Using MACE-MPA-0+D3(BJ) in MACE, the formation energy is calculated for one candidate after another, in order to find which of 16 crystals of space group Pm reaches -2.23 eV/atom within 0.10 eV/atom.

For each candidate, the already known mean atomic mass is listed below.

```
candidate        mean atomic mass (u)
Al2GaBSb4                          78
Al3GaO6                            25
Zr3Si3N8                           34
AlGaIn2Sb3As                       96
W2SeS3                             90
Y2AlGaIn2N6                        49
MgZnO2                             30
Hf2SiSnO8                          53
Hf3Si3N8                           52
Y6ZnSiN8                           46
Al4Ga2In2Te3Se5                    78
Al4GaIn5P10                        53
Mg2Zn4GaIn3O12                     42
Sb2Te2Se                          116
PtSn3Se3S5                         79
LaLuY2O6                           59
```

Among crystals of space group Pm, a higher mean atomic mass has in earlier results mostly gone with a higher formation energy, and the search is guided accordingly. Starting with Y6ZnSiN8, the calculated formation energy is -1.37 eV/atom. The value is too high. Taking Al3GaO6 next, whose mean atomic mass is 25 u and thus lower, gives -2.89 eV/atom. A straight line through the last two results puts the target at a mean atomic mass of about 34 u. Of the crystals left, Zr3Si3N8 comes nearest, with 34 u. It gives -1.16 eV/atom. The last two results suggest, by a linear estimate, a mean atomic mass of about 28 u. MgZnO2 is closest among those left, at 30 u. It yields -2.22 eV/atom. The search is thus complete: this crystal meets the requirement within the tolerance.